Search among crystals that contain nickel for a target elastic constant C44

I looked for a crystal among 13 crystals that contain nickel with an elastic constant C44 of 82 GPa, within 3 GPa, calculating the elastic constant C44 for one candidate at a time with EAM in LAMMPS 22 Jul 2025. The volume per atom of each candidate is known from earlier calculations and is listed below.

| candidate | volume per atom (Å³) |
|---|---|
| Al2NiPt (Heusler) | 13.8 |
| FeCo2Ni4 (R-3m) | 11.1 |
| NiCu6Pt (P4/mmm) | 11.6 |
| Co2Ni2Pt (R3m) | 11.8 |
| Al5CoNi4 (P4/m) | 11.4 |
| Fe5Co6NiPt2 (P4mm) | 11.5 |
| Co2NiCu3 (P4/mmm) | 11.4 |
| Fe4Ni2PdPt (P4/mmm) | 12.1 |
| Co2NiPt12 (I4/m) | 14.1 |
| NiAg (P3m1) | 14.5 |
| Ni2PdPt (R3m) | 13.0 |
| TiTaNi4 (F-43m) | 12.7 |
| Ni2Cu3Ag3 (P-6m2) | 14.9 |

In earlier results for crystals that contain nickel, the ones whose volume per atom is larger mostly have an elastic constant C44 that is lower. This trend, which I apply only within crystals that contain nickel, guided the choice.

Starting with Al5CoNi4, I obtain 118 GPa.

The value is above the target. Moving to a larger volume per atom, I calculated TiTaNi4, whose volume per atom is 12.7 Å³, and found 81 GPa.

This crystal is therefore the one I was looking for.